Finding the biaxial strain in the (0001) plane at which ZnCr4SiC2 (P-6m2) reaches a target density

Using GPAW 26.7.0 with PBEsol, we search for the biaxial strain in the (0001) plane that gives ZnCr4SiC2 (P-6m2) a density of 6.488 g/cm³, accepting any result within 0.010 g/cm³ of this value. Within the present set of calculations, the setting can take only the values -1.6, -0.8, 0, +0.8 and +1.6 %, and values in between are not accessible.

We begin at 0 %, where the calculation yields 6.429 g/cm³. As the current result is too low and stretching a crystal usually lowers its density, the search continues on the side this indicates, with -0.8 %. That run gives 6.490 g/cm³. The target of 6.488 g/cm³ is thus met within the tolerance, which concludes the search. An interpolation between the calculated points indicates that the value would equal 6.488 g/cm³ at roughly -0.774 %.